Using PBE in VASP 6.6.1, we calculate the volume per atom of one candidate at a time, looking among 12 crystals that contain strontium for one that gives 42.6 Å³ within 0.3 Å³.

The table below gives the mean atomic mass of each candidate, which we know beforehand.

```
candidate,structure,mean atomic mass (u)
BaSrSn,Imm2,115
Sr3FeWO7,I4mm,51
Sr2ZrHfO6,Amm2,54
BaSrTiVO6,Pmmm,42
SrVO3,cubic perovskite,37
Sr2ZnB2O6,C2/m,33
SrClF,P4/nmm,47
SrMgF4,P4/mmm,31
SrCr2Al9,P6/mmm,36
Sr7CaSn8O24,Pm-3m,50
SrNi3Ge2,P6_3/mmc,68
SrTiNbSnO6,F-43m,44
```

For crystals that contain strontium, earlier results suggest that a higher mean atomic mass usually goes with a larger volume per atom. This helps us decide which candidate to try.

Our first calculation is for SrVO3, with a result of 11.5 Å³. Too low. The next candidate should have a higher mean atomic mass, so we take SrNi3Ge2, at 68 u, and get 16.9 Å³. Since the value falls short, we look for a higher mean atomic mass. BaSrSn has 115 u, and its result is 42.8 Å³. This is within the tolerance of the target, so this crystal is the one we were looking for.